Picking one crystal from crystals of four elements by its minimum direct gap

Target: a minimum direct gap of 4.79 eV, within 0.20 eV, among 14 crystals of four elements. Calculations run one candidate at a time, with G0W0@PBEsol in VASP. The crystal structures had been relaxed with PBEsol before these calculations. The table gives the mean atomic mass of each candidate, known in advance.

| candidate | mean atomic mass (u) |
|---|---|
| AlInCu2O4 (P-3m1) | 41.61 |
| ScAl2InN4 (P3m1) | 33.72 |
| ScAl2GaN4 (P3m1) | 28.08 |
| SrCaPI (Pmm2) | 71.39 |
| Sc2AlGaO6 (P-6m2) | 28.26 |
| AlGa3SbP3 (R3m) | 56.35 |
| Ba2CaWS6 (I4/m) | 69.09 |
| ZrHf2TiO8 (C222) | 52.01 |
| ZrHfTi2O8 (P-4m2) | 41.12 |
| ScGaAsP (R3m) | 55.14 |
| Hf4CoIr3Sb4 (P-43m) | 153.05 |
| LaTaSi2O8 (I-4m2) | 42.00 |
| BaSrHf2O6 (R3m) | 67.79 |
| Al2GaSbAs2 (Imm2) | 65.88 |

Earlier results for crystals of four elements show that those with a higher mean atomic mass mostly have a smaller minimum direct gap. This guides the choice. The first candidate is LaTaSi2O8. Its minimum direct gap comes out as 5.06 eV. Since the value is too high, ZrHf2TiO8 is tried next for its higher mean atomic mass of 52.01 u. It gives 4.91 eV. This is the crystal sought, and the search ends.